Which of the 11 crystals of space group P6/mmm that contain nitrogen reaches a density of 2.4 g/cm³, within 0.5 g/cm³? We answer this by calculating candidates one at a time with PBE in the unnamed code.

The candidates and their known mean atomic mass are listed in the table.

```
candidate  mean atomic mass (u)
Cs3N                     103.18
Ta3WN2                   125.78
Zn2GeN3                   40.90
Zn2SnN                    65.87
ScAl2N3                   23.49
Zn2SnN3                   48.58
Ca2SiN2                   27.25
Zr2NbN3                   52.90
TaN                       97.48
Zn2SiN3                   33.48
K3LuN2                    53.38
```

We let earlier results guide the search. For crystals of space group P6/mmm that contain nitrogen, those with a higher mean atomic mass have mostly shown a higher density. The first candidate is Ta3WN2, and its density comes out as 15.3 g/cm³. The result is above the target, which points to a crystal with a lower mean atomic mass. Next is Zn2SiN3 (33.48 u), giving 3.6 g/cm³. From a linear estimate through the last two points, the target corresponds to a mean atomic mass near 24.01 u. The closest candidate left is ScAl2N3, at 23.49 u, which yields 2.4 g/cm³. That matches the target of 2.4 g/cm³ within the tolerance, and the search ends after three runs.